Screening crystals that contain zinc for a target maximum zone-centre phonon frequency without LO shift

This memo tracks a search over 13 crystals that contain zinc. Target maximum zone-centre phonon frequency without LO shift: 756.31 cm⁻¹, within 20.00 cm⁻¹. Runs use PET-OMAD-S in UPET, one crystal at a time.

The table lists the known mean atomic mass of each candidate.

| candidate | structure | mean atomic mass (u) |
|---|---|---|
| BaZn2P2 | I4/mmm | 66.0 |
| ZnCd2HgSe4 | P-4m2 | 100.8 |
| Zn3BeS4 | P3m1 | 41.7 |
| MgZn3Te2S2 | P3m1 | 67.5 |
| Zn3CdHgS5 | R3m | 66.9 |
| MgZn2CdS4 | R3m | 49.5 |
| ZnTe | P6_222 | 96.5 |
| ZnGeN2 | R3m | 41.5 |
| Zn3Hg3TeS5 | P3m1 | 90.5 |
| Zn3BeSeS3 | P3m1 | 47.5 |
| ZnHg3Se4 | P3m1 | 122.9 |
| ZnGeSb2 | I-42d | 95.4 |
| Zn3Pb2SeS4 | R3m | 81.8 |

Guide for the choice: among crystals that contain zinc, a higher mean atomic mass has mostly come with a lower maximum zone-centre phonon frequency without LO shift in earlier results. First candidate: MgZn2CdS4. Its maximum zone-centre phonon frequency without LO shift is 382.10 cm⁻¹. Too low. Next is a crystal with a lower mean atomic mass: ZnGeN2, at 41.5 u. It gives 761.69 cm⁻¹. The target was 756.31 cm⁻¹. This crystal meets it, so the search stops.